Identifying one of the crystals of three elements with a specified density

Target for this search: a density of 10.841 g/cm³, within 0.200 g/cm³, among 12 crystals of three elements. The candidates are calculated one by one with MACE-MPA-0 in MACE 0.3.16.

For all candidates, the mean atomic mass is available in advance. The values are as follows.

| candidate | mean atomic mass (u) |
|---|---|
| ZnFe2Ni3 (P4/mmm) | 59 |
| Ru4GeSn (P-6m2) | 99 |
| Mn2GaAu (P4/mmm) | 94 |
| CdGeN2 (R3m) | 53 |
| Ta2CN (P-6m2) | 97 |
| Sn2As2O7 (Fd-3m) | 45 |
| Sn4PbSe5 (I4/mmm) | 108 |
| HfVS4 (Pc) | 60 |
| Ge3Sn2C3 (P3m1) | 61 |
| YRh3C (Pm-3m) | 82 |
| BaWO4 (I4_1/amd) | 64 |
| Si6GeC (Cm) | 32 |

The choice is guided by a trend seen in earlier results for crystals of three elements: where the mean atomic mass is higher, the density is mostly higher as well.

1. Starting with ZnFe2Ni3, the result was 8.395 g/cm³.
2. The value lies below the target. The next calculation was for YRh3C, which has a higher mean atomic mass (82 u), and the result was 9.404 g/cm³.
3. Too low. Following the rule of thumb, Mn2GaAu was chosen next for its higher mean atomic mass of 94 u, and it gave 10.302 g/cm³.
4. Drawing a straight line through the previous two results pointed to a mean atomic mass of about 101 u. Among those left, Ru4GeSn (99 u) was closest. Its result was 10.955 g/cm³.

This identifies the crystal in question, and no further candidates were examined.